Our goal: tune the strain along [0001] under uniaxial stress until the density of Zr4HfN5 (R-3m) comes to 8.409 g/cm³, to within 0.008 g/cm³. Each run is a PBE calculation done in VASP. The list of possible settings is short: -1.5, 0, +1.5 and +3 %. Nothing outside that list can be run.

Starting at 0 %, we get 8.457 g/cm³. The result is too high. It helps to recall that stretching a crystal usually lowers its density. Following that, we try +1.5 %, which gives 8.405 g/cm³. That is within the tolerance of the target, so the search ends here. If we interpolate between the runs, we would hit exactly 8.409 g/cm³ at about +1.38 %.